At which strain along [100] under uniaxial stress does GaAlSb2 (Cm) have a density of 4.84 g/cm³, within 0.01 g/cm³? To find out, we run PBEsol calculations in VASP at several settings. Here the available settings are 0, +1.2, +2.4 and +3.6 %, and results exist for no others.

The search opens with a run at 0 %, which gives 4.88 g/cm³. As the value we have is too high, we use the fact that stretching a crystal usually lowers its density to decide where to go next. This points to +1.2 %, for which the calculation gives 4.85 g/cm³. That is close enough to the target, and the search is complete after two runs.